Finding the biaxial strain in the (0001) plane that gives VB2 (P6/mmm) the wanted mean nearest-neighbour distance

The question was at which biaxial strain in the (0001) plane the mean nearest-neighbour distance of VB2 (P6/mmm) reached 1.886 Å, within 0.002 Å. I answered it with calculations using PET-OMat-S in UPET. The set of settings open to calculation was -2.4, -1.6, -0.8 and 0 %, and nothing else.

Starting at -1.6 %, I got 1.897 Å. With the result too high, I used the fact that stretching a crystal usually moves its atoms apart to pick the side of the next step. -2.4 % gave 1.887 Å. That was within the tolerance of the target, so the search stopped there.